## Maximum zone-centre phonon frequency without LO shift across crystals that contain hafnium and choice of a crystal with the wanted value

Here the question is which of 10 crystals that contain hafnium reaches a maximum zone-centre phonon frequency without LO shift of 358.6 cm⁻¹ within 10.0 cm⁻¹, answered by calculating one candidate at a time with PET-MAD-S 1.6+D3(BJ) in UPET 0.3.1.

Each candidate's mean atomic mass, known before the search, is shown below.

```
candidate      structure  mean atomic mass (u)
Hf2SnO6            P-3m1                  63.5
HfSe2          CdI2 type                 112.1
Hf3TiSe4S4          P3m1                  85.6
Hf3Se2S4           P-3m1                  91.3
Hf3Se2S4            P3m1                  91.3
Hf3Si3N8              R3                  52.3
HfPtS4              P2/m                  83.6
HfSn4Se2S8          P3m1                  71.2
HfS2           CdI2 type                  80.9
HfPtGe      half-Heusler                 148.7
```

In earlier results for crystals that contain hafnium, a higher mean atomic mass usually came with a lower maximum zone-centre phonon frequency without LO shift. Candidates were selected with this in mind. The first candidate is Hf3Si3N8, with a calculated maximum zone-centre phonon frequency without LO shift of 916.2 cm⁻¹. Too high. A crystal with a higher mean atomic mass is chosen, HfSe2 (112.1 u), and gives 230.1 cm⁻¹. Below target. Next is Hf3Se2S4 (P-3m1), chosen for its lower mean atomic mass (91.3 u), with the result 317.6 cm⁻¹. Next, HfS2 is chosen, since its mean atomic mass of 80.9 u lies nearest to 81.6 u, where a straight line through the last two results meets the target. It gives 323.6 cm⁻¹. Since the value falls short, a candidate with a lower mean atomic mass comes next. That is HfSn4Se2S8 (71.2 u), which gives 361.8 cm⁻¹. This crystal is therefore the one sought, and the search ends here.